This study seeks the pressure that brings the mean nearest-neighbour distance of In3Ni2Pd (Cmmm) to 2.659 Å, within 0.004 Å, by means of r2SCAN calculations with VASP. Runs could be performed exclusively at 0, 3, 6 and 12 GPa, and no intermediate settings were considered.

The first run, at 6 GPa, gives 2.616 Å.

The current value is too low. As pressure usually brings the atoms closer together, the appropriate next setting is 3 GPa, for which the calculation returned 2.636 Å.

The straight line through the preceding two runs meets the target at roughly -0.4 GPa. At the nearest available setting, 0 GPa, the result is 2.659 Å.

This falls within the tolerance, and the search is accordingly concluded.